We run VASP with PBE on Zr2TiPtSi4 (Pm) and change the biaxial strain in the (001) plane until the density lands on 6.559 g/cm³, within 0.003 g/cm³. The runs are limited to -1, 0, +1 and +2 %, and nothing in between.

We begin with 0 %, which gives 6.616 g/cm³. Right now we are too high. Here the physics helps: stretching a crystal usually lowers its density. That points us to +2 %, which gives 6.550 g/cm³. Now the target sits between the results at 0 % and +2 %, so we run +1 %, which lies between them, and get 6.567 g/cm³. We end up stuck between +1 % and +2 %. They are neighbours, and 6.559 g/cm³ lies between their results, yet neither is within the tolerance. +1 % comes closest with 6.567 g/cm³. A straight line between the two puts the target at roughly +1.5 %.

Below, the runs appear in the order we made them, each one as described above.

| strain (%) | density (g/cm³) |
|---|---|
| 0 | 6.616 |
| 2 | 6.550 |
| 1 | 6.567 |